Task: find the biaxial strain in the (010) plane at which the density of W3MoSe4S4 (Pmm2) reaches 8.335 g/cm³, within 0.030 g/cm³. We answer this with GFN1-xTB calculations in tblite 0.8.0. The available settings are -2, -1, 0, +1 and +2 %. No other values can be used.

At 0 %, the first run gives 8.399 g/cm³. The current value is too high. Because stretching a crystal usually lowers its density, the next setting is +2 %. This run gives 8.120 g/cm³. The results at 0 % and +2 % bracket the target. Next we run at +1 %, between the two. It gives 8.256 g/cm³. We stop here. The target of 8.335 g/cm³ lies between the values from 0 % and +1 %, and no setting lies between them. Both values are outside the tolerance. 0 % comes closest with 8.399 g/cm³. Interpolation gives an estimate of about +0.4 %.